Setting the in-plane stress of ZnHgSeS (Pmm2) through the biaxial strain in the (001) plane

For ZnHgSeS (Pmm2), an in-plane stress of -2.4 GPa is wanted, within 0.2 GPa. The biaxial strain in the (001) plane that gives it is found from Stillinger-Weber calculations in LAMMPS. Available settings: -3, -1.5, +1.5 and +3 %. No other settings can be run.

A first run at +3 % gives 2.5 GPa.

-1.5 % is chosen next. The reason is that the current value is too high and more stretching needs more tensile stress. The run at -1.5 % gives -1.2 GPa.

By a linear estimate, about -3.0 % is needed. This is rounded to -3 %. There, -2.3 GPa is obtained.

With this, the tolerance is met after three runs. No further runs are made.

The following table shows all runs described so far. Earlier runs are placed first.

\begin{tabular}{lr}
\hline
strain (\%) & in-plane stress (GPa) \\
\hline
3 & 2.5 \\
-1.5 & -1.2 \\
-3 & -2.3 \\
\hline
\end{tabular}